Screening crystals that contain tin by formation energy

Which of 10 crystals that contain tin has a formation energy of -2.82 eV/atom, within 0.10 eV/atom? We calculate the formation energy one candidate at a time with PBEsol in VASP. Earlier calculations give the volume per atom of each candidate, as the following table lists.

```
candidate      structure  volume per atom (Å³)
ZnSn2Te3           P-3m1                28.073
Nb5Ge2SnC2           R3m                17.440
MgSnO3              P4mm                13.652
Mg2SiSnO6             R3                 9.827
BaSrHfSnO6         F-43m                13.896
Cu5Ag4Sn2Sb           Cm                15.974
Mg2GeSnP4            I-4                23.350
Zn4Ge2SnPbAs8         C2                24.062
Ni3AuSn2          P6/mmm                16.368
BaSrTiSnO6           I-4                12.988
```

Among crystals that contain tin, a larger volume per atom mostly goes with a higher formation energy, according to earlier results. This guides our choice of candidates. The first candidate is Mg2GeSnP4, and its formation energy comes out as -0.29 eV/atom. The value lies above the target, so the next candidate has a smaller volume per atom: BaSrTiSnO6 at 12.988 Å³, giving -2.78 eV/atom. The result satisfies the target -2.82 eV/atom, so the search ends here. It takes two runs.